Target: a density of states near the Fermi level of 0.273 states/eV per atom, within 0.030 states/eV per atom. Candidates: 13 crystals that contain lanthanum. Each is calculated in turn with PBE+D3, using CP2K.

Each candidate's volume per atom, as found in earlier calculations, is given in the table.

```
candidate    structure  volume per atom (Å³)
LaBi3       Cu3Au type                 31.26
La5AsN4           C2/m                 20.80
La6ZnPbC2       P4/mmm                 28.08
LaZn2           P6/mmm                 22.12
La6ZnSnC2       P4/mmm                 27.91
LaPb3       Cu3Au type                 30.01
LaIn3       Cu3Au type                 26.84
La2MgCu2        P4/mbm                 24.23
La2CuAgSi2       P-6m2                 22.23
LaLuSn6         P4/mmm                 26.71
La2InCu2        P4/mbm                 23.74
La5SbN4           C2/m                 22.35
La5PN4            C2/m                 20.30
```

Guide: among crystals that contain lanthanum, earlier results link a larger volume per atom with a higher density of states near the Fermi level in most cases.

First candidate: La6ZnPbC2, with 0.852 states/eV per atom.

The result is above the target. A smaller volume per atom is needed, so La5PN4 (20.30 Å³) comes next and gives 0.105 states/eV per atom.

Linear estimate from the last two results: volume per atom about 22.05 Å³. The nearest remaining candidate, LaZn2 at 22.12 Å³, gives 0.844 states/eV per atom.

A linear estimate puts the target at a volume per atom of about 20.71 Å³. La5AsN4, at 20.80 Å³, is the nearest remaining candidate and gives 0.124 states/eV per atom.

After four runs, the search ends without a match. The results so far and the rule that guided the search put the wanted volume per atom between 20.80 Å³ and 22.12 Å³, but no untried candidate falls in that range. The closest result was that of La5AsN4, at 0.124 states/eV per atom.